### Looking through crystals that contain gallium for the right volume per atom

We have 12 crystals that contain gallium and want one whose volume per atom is 23.82 Å³, give or take 0.80 Å³. The volume per atom is calculated with PBE+D3 in CP2K 2026.2, one candidate at a time. The mean atomic mass is already known for every candidate and is listed below.

```
candidate            mean atomic mass (u)
GaInSb2 (P3m1)                     107.02
Ga6AsP5 (P3m1)                      54.01
Al3Ga4SbAs6 (I-4m2)                 66.51
Ga6Sb5P (Cm)                        88.18
AlGaAsP (R3m)                       50.65
AlGa4InAs6 (C222)                   72.52
Ga2InBiO6 (R-3)                     55.92
GaIn2AsP2 (Imm2)                    72.71
AlGa2InS6 (Cm)                      47.36
GaInTe2 (P-6m2)                    109.94
GaH3 (Fd-3m)                        18.19
GaTe (P-6m2)                        98.66
```

We lean on earlier results for crystals that contain gallium, in which a higher mean atomic mass mostly goes together with a larger volume per atom.

1. We began with GaInTe2, whose volume per atom comes out at 33.93 Å³.
2. To bring the value down to the target, we chose a crystal with a lower mean atomic mass, namely AlGa4InAs6 at 72.52 u. The result is 24.18 Å³.

That matches the target of 23.82 Å³, so this crystal is our answer and the search is done.